Screening of crystals of three elements for a target band gap

Calculations with HSEsol in VASP 6.6.1 were run one candidate at a time to find which of 9 crystals of three elements gives a band gap of 5.14 eV within 0.20 eV. The geometries used were taken from prior relaxations with PBEsol.

Known values of the mean atomic mass for the candidates are tabulated below.

```
candidate  structure  mean atomic mass (u)
MgSb2O6     P4_2/mnm                 40.42
GeSnO4          Pmmm                 42.56
SiCO4          F-43m                 17.35
YSc5N6          P2/m                 33.14
CdPb3S4         R-3m                107.78
HfVN2         P4/mmm                 64.36
Sn2Sb2Se5         Cm                 97.31
GeSb2Te4       I-4m2                118.08
SrCd2P2        P-3m1                 74.88
```

Previous results for crystals of three elements had shown that a higher mean atomic mass was mostly accompanied by a smaller band gap, and the next pick was based on this. A first calculation for HfVN2 returned 0.00 eV. To bring the value up, a lower mean atomic mass was needed. SiCO4, at 17.35 u, was calculated and returned 7.59 eV. A straight line through the last two results put the target at a mean atomic mass of about 32.52 u. Of the remaining candidates, YSc5N6 came nearest (33.14 u) and gave 0.78 eV. The search was closed after three runs with no crystal found. The guiding rule and the results placed the required mean atomic mass between 17.35 u and 33.14 u. No remaining candidate had a mean atomic mass in that interval. The nearest value recorded was 7.59 eV, for SiCO4.